To find an effective electron mass of 0.290 mₑ, within 0.006 mₑ, among 9 crystals that contain cadmium, we calculate the effective electron mass of single candidates in turn, with PBEsol+D3(BJ) in GPAW 26.7.0. Before these calculations, the structures were relaxed with a different method, PBE+D3(BJ). We start from values of minimum direct gap that were already calculated for every candidate:

```
candidate          minimum direct gap (eV)
Cd2I3Cl (R-3m)                         1.8
CdHg3I8 (P-42m)                        1.2
CdHg3Br8 (P-42m)                       1.4
CdHg3Cl8 (P-42m)                       1.7
Cd2HgCl6 (C2/m)                        2.7
ZnCd2Cl6 (C2/m)                        3.6
CdB2I8 (P-3m1)                         0.7
CaMgCd2Cl8 (P2/m)                      3.7
MgCdCl4 (C2/m)                         3.9
```

Among crystals that contain cadmium, a larger minimum direct gap has mostly gone together with a larger effective electron mass in earlier results, and this guides our choice.

We begin with CaMgCd2Cl8, for which the calculation gives 0.446 mₑ. Since we are above the target, we choose a crystal with a smaller minimum direct gap. CdHg3Br8, at 1.4 eV, gives 0.287 mₑ. The search is finished, since this crystal comes close enough to 0.290 mₑ. It took two runs.